We sought the biaxial strain in its plane at which the mean nearest-neighbour distance of Sn4TeSe3 (single layer) reaches 2.742 Å to within 0.001 Å, using PBEsol calculations in VASP. Runs are available at 0, +0.75, +1.5 and +2.25 % and at no other settings.

The first calculation, at 0 %, gave 2.745 Å. An extreme setting was used for the first run, and its value exceeded the target. The remaining candidates therefore all lay to one side of it. Moving to +1.5 % gave 2.739 Å. The last two results, joined by a straight line, point to about +0.75 %. A calculation at the nearest available setting, +0.75 %, gave 2.742 Å. The result is within the tolerance, and no further runs were needed. In total the search took three runs.